The aim was to find which of 13 crystals that contain gallium had a minimum direct gap of 2.27 eV, within 0.30 eV. The minimum direct gap was calculated with G0W0@PBE in VASP for one candidate at a time. The crystal structures had been relaxed beforehand with PBE.

The table below gives the known mean atomic mass of each candidate.

| candidate | mean atomic mass (u) |
|---|---|
| ScGaIn2O6 (P-6m2) | 44 |
| Sc3GaIn2N6 (R3) | 43 |
| YSc2GaN4 (P4/mmm) | 38 |
| Ga3AlAs4 (P-4m2) | 67 |
| AlGa2Sb3 (I-4m2) | 89 |
| Al2GaSb3 (P3m1) | 81 |
| Al3GaAs2P2 (Pmm2) | 45 |
| GaBO3 (R-3c) | 26 |
| GaPO4 (I-4) | 27 |
| AlGaIn2O6 (R3) | 42 |
| GaF3 (R-3c) | 32 |
| GaAl3N4 (P3m1) | 26 |
| AlGa2P2N (Imm2) | 40 |

In earlier results for crystals that contain gallium, crystals whose mean atomic mass was higher mostly had a smaller minimum direct gap. Candidates were chosen with this in mind.

Starting with GaAl3N4, the calculation gave 4.63 eV. As the value exceeded the target, the next candidate was ScGaIn2O6, whose mean atomic mass was higher at 44 u. The result was 2.98 eV. A straight line through the last two results put the target at a mean atomic mass of about 52 u. Of the candidates left, Al3GaAs2P2 came nearest, at 45 u, and it gave 2.08 eV. This crystal satisfied the requirement of 2.27 eV, and the search closed after three runs.